## Locating the pressure at which NiPtSiGe (Pm) attains a prescribed mean nearest-neighbour distance

Calculations with PBEsol in Quantum ESPRESSO are used to determine the pressure at which NiPtSiGe (Pm) attains a mean nearest-neighbour distance of 2.344 Å, to within 0.001 Å. At our disposal are runs at the settings 0, 2.5, 5 and 7.5 GPa and at no others, and it is within this set that the answer has to be found.

Starting at 0 GPa, one obtains 2.353 Å.

It is known that pressure usually brings the atoms closer together. With the current value too high, this fixes the side on which the search must continue, and the run with 2.5 GPa returned 2.345 Å.

This meets the target 2.344 Å within the tolerance, which concludes the search after two runs.